**Finding a chosen formation energy among crystals of three elements**

Target: a formation energy of -2.67 eV/atom, within 0.10 eV/atom, for one of 14 crystals of three elements. Calculations are done one at a time with PBE in GPAW. Listed below is the mean atomic mass of every candidate, known in advance.

| candidate | structure | mean atomic mass (u) |
|---|---|---|
| Sc2AgAu | Heusler | 99 |
| YAlO3 | cubic perovskite | 33 |
| MgNb2O6 | P4_2/mnm | 34 |
| TaAlO4 | Pbcn | 45 |
| NbV2Si6 | C222 | 40 |
| Ga3InSb4 | Pmm2 | 101 |
| Pb3Se2S | P-3m1 | 135 |
| TaCoMo | P3m1 | 112 |
| CsTlBr3 | cubic perovskite | 115 |
| HfSiO4 | P-42_1m | 45 |
| Nb2GeSn | P3m1 | 94 |
| YPt2Si2 | P4/nmm | 107 |
| LaZn2Si2 | Imm2 | 65 |
| AlInO3 | R3m | 38 |

Choice of candidate uses a trend from earlier results: among crystals of three elements, those with a higher mean atomic mass mostly have a higher formation energy.

Starting with Nb2GeSn, the formation energy comes out at 0.27 eV/atom. The result is above target. Next comes YAlO3, whose mean atomic mass is lower at 33 u, and it gives -3.15 eV/atom. On a linear estimate, the required mean atomic mass is about 42 u. The nearest remaining crystal, NbV2Si6 with 40 u, gives -0.48 eV/atom. A straight line through the last two results puts the target at a mean atomic mass of about 34 u. Nearest among those left is MgNb2O6 (34 u), which gives -2.72 eV/atom. This crystal fits the target, and the search ends after four runs.